The mean nearest-neighbour distance across crystals of three elements and the choice of a candidate

In this protocol the mean nearest-neighbour distance of 13 crystals of three elements is calculated one crystal after the other with rev-vdW-DF2 in VASP until one of them reaches 1.559 Å within 0.050 Å. The following table lists the mean atomic mass of each candidate, which is already known.

| candidate | structure | mean atomic mass (u) |
|---|---|---|
| PtSnSe4 | C2/m | 105 |
| Ti2GaMo | P4/mmm | 65 |
| GaIn3Te4 | P3m1 | 116 |
| MnPtSb | P4_2/mmc | 124 |
| ZrPdTe4 | P-3m1 | 118 |
| ScB2N3 | R-3c | 18 |
| Sc2Te2S | Cm | 75 |
| CdHgS2 | P-6m2 | 94 |
| MoTeO6 | Pmn2_1 | 40 |
| NbReS4 | P-6m2 | 68 |
| MnH2O2 | P-3m1 | 18 |
| Tl2SbBr | P-6m2 | 153 |
| Ga2PBr | P3m1 | 63 |

In earlier results for crystals of three elements, those with a higher mean atomic mass have mostly shown a larger mean nearest-neighbour distance too, and the selection of candidates relies on this.

The calculation for NbReS4, the first candidate, yields 2.435 Å.

Because the last result is too high, we move to ScB2N3, whose mean atomic mass of 18 u is lower. The calculation yields 1.557 Å.

With this value inside the tolerance, the crystal sought has been found, and the search ends after two runs.